This entry searches 13 crystals that contain chromium for a density of states near the Fermi level of 0.147 states/eV per atom within 0.020 states/eV per atom, calculating one candidate at a time by PBEsol in VASP. Earlier calculations give the following values of mean nearest-neighbour distance for the candidates.

```
candidate,mean nearest-neighbour distance (Å)
CrSO6 (P4mm),1.552
Cr4AlGaB4 (Cmmm),2.008
Cr2TeSe (Amm2),2.631
MnCrF4 (Cmmm),2.023
Nb2CrN3 (I4/mmm),2.091
CrTeO6 (P4mm),1.765
CrInCuRu (P4mm),2.564
NbCrGe (P-62m),2.499
CrP2 (C2/m),2.287
CrMoC2 (P4/mmm),2.098
Cr2AuBiO6 (Pmm2),1.924
NbCrMo2C2 (P3m1),2.067
Zr2CrN (P6_3/mmc),2.403
```

I choose candidates with the help of earlier results for crystals that contain chromium: in these, the mean nearest-neighbour distance and the density of states near the Fermi level mostly rise together, so a larger mean nearest-neighbour distance points to a higher density of states near the Fermi level.

Cr4AlGaB4 comes first and gives 0.557 states/eV per atom. Too high. I therefore pick CrSO6, whose mean nearest-neighbour distance is smaller at 1.552 Å, and obtain 0.152 states/eV per atom. With this result the crystal matches the target, and I stop.